This search covers 11 crystals of space group P-3m1. It looks for a maximum zone-centre phonon frequency without LO shift of 619.80 cm⁻¹, within 20.00 cm⁻¹. Each run is a PET-MAD-S 1.6 calculation in UPET for a single candidate.

The mean atomic mass is available for all candidates. The table shows it.

```
candidate  mean atomic mass (u)
Zr4Mo2NO                   73.4
TaNbN2                     75.5
Nb4Si2CN                   56.7
AlAuSn2                   115.3
Nb4Al2CN                   56.5
Cd3P2                      79.8
CaMg2Bi2                  101.3
V3WC4                      48.1
Sc2InN3                    41.1
GePb                      139.9
Be2PbP2                    57.4
```

Earlier results for crystals of space group P-3m1 show a trend. Those with a higher mean atomic mass mostly have a lower maximum zone-centre phonon frequency without LO shift. This guides the choice of candidates.

Run 1: Sc2InN3. Result: 651.69 cm⁻¹. Since the value is too high, V3WC4 follows. Its mean atomic mass of 48.1 u is higher. The calculation gives 710.47 cm⁻¹. The rule of thumb fails for V3WC4. Its result lies further from the target. Other factors besides the mean atomic mass matter. Since the value is too high, Be2PbP2 follows. Its mean atomic mass of 57.4 u is higher. The calculation gives 485.02 cm⁻¹. By a straight line through the last two points, the target needs a mean atomic mass of about 51.8 u. Of the remaining crystals, Nb4Al2CN is closest with 56.5 u. It yields 628.21 cm⁻¹. This crystal is the one sought. The search ends after four runs.